## Which of the crystals of three elements has the wanted elastic constant C33?

Which crystal has an elastic constant C33 of 349 GPa, within 10 GPa? There are 17 crystals of three elements to choose from. We calculate the elastic constant C33 for one at a time, with PET-MAD-S 1.6 in UPET.

We already know the volume per atom of every candidate from earlier calculations. The values are as follows.

| candidate | structure | volume per atom (Å³) |
|---|---|---|
| Al2GaSb3 | I-4m2 | 29.3 |
| Li7Ag2N3 | R-3m | 11.6 |
| InAu2Sb | P-6m2 | 22.6 |
| ScInN2 | P-4m2 | 15.1 |
| Y2InN3 | I4/mmm | 14.1 |
| BaSrBi | I4/mmm | 41.4 |
| Al5GaSb6 | P31m | 29.4 |
| Al4As3P | R3m | 22.3 |
| Ge4TeSe3 | R3m | 25.3 |
| Y4AlN5 | R-3m | 13.4 |
| TaNb6P7 | P-6m2 | 15.9 |
| TaNbN2 | P4/mmm | 10.7 |
| K2AgI3 | P-3m1 | 38.0 |
| LiCdCu2 | P6_3/mmc | 14.8 |
| NaCuI2 | P4/mmm | 27.5 |
| GaCuSe2 | I-42d | 21.9 |
| BaCd2Sb2 | P-3m1 | 32.7 |

Among crystals of three elements, a larger volume per atom mostly goes with a lower elastic constant C33. This is known from earlier results, and it guides our choice.

First we calculate GaCuSe2. This gives 86 GPa. We are too low. A crystal with a smaller volume per atom should help. TaNbN2 has 10.7 Å³ and gives 589 GPa. A linear estimate from the last two results gives a volume per atom of about 16.0 Å³. Among the crystals left, TaNb6P7 is nearest, at 15.9 Å³. There we get 350 GPa. So this is the crystal we wanted. The search took three runs.